# Search over pressure for a target mean nearest-neighbour distance of SnO2 (Pa-3)

Calculations with PBE in VASP 6.6.1 are used to find the pressure at which the mean nearest-neighbour distance of SnO2 (Pa-3) comes to 2.1056 Å, within 0.0010 Å. For this question, results can be obtained at 0, 2, 4, 6 and 8 GPa only.

A first run was made at 0 GPa, giving 2.1132 Å.

Because pressure usually brings the atoms closer together, a value that is too high indicates on which side the next setting should lie. The run is therefore made with 4 GPa. It gives 2.0993 Å.

A linear estimate from the last two runs places the target near 2.2 GPa. The closest available setting is 2 GPa, where 2.1061 Å was obtained.

This agrees with the target of 2.1056 Å within the tolerance. The search is therefore completed, after three runs.

The table below lists every run described above, in chronological order.

\begin{tabular}{lr}
\hline
pressure (GPa) & mean nearest-neighbour distance (Å) \\
\hline
0 & 2.1132 \\
4 & 2.0993 \\
2 & 2.1061 \\
\hline
\end{tabular}